**Screening crystals of space group I-4m2 by formation energy**

One of 11 crystals of space group I-4m2 is to be found whose formation energy is −0.427 eV/atom, to within 0.080 eV/atom. PW91 calculations in SIESTA treat one candidate at a time. Each candidate's volume per atom, as found in earlier calculations, is given in the table.

```
candidate  volume per atom (Å³)
CdHg4S5                  26.886
Sc5Al2N7                 13.448
Si9Ge                    21.043
Al3P2N                   17.052
LiCr4AsO8                10.863
Li2NiAuO4                 9.991
Si9Pb                    22.474
Si9Sn                    22.095
CdHg4Te5                 36.587
LiCr4BiO8                11.613
MnCoCu2O4                 9.901
```

Earlier results for crystals of space group I-4m2 show that those with a larger volume per atom mostly have a higher formation energy. This guides the choice.

First candidate: Li2NiAuO4, with −0.991 eV/atom. To raise the result, the next crystal has a larger volume per atom: Al3P2N, 17.052 Å³, giving −0.747 eV/atom. A linear estimate puts the target at a volume per atom of about 26.312 Å³. CdHg4S5, at 26.886 Å³, is the nearest remaining candidate and gives −0.415 eV/atom. The search is over: this is the crystal sought. Total: three runs.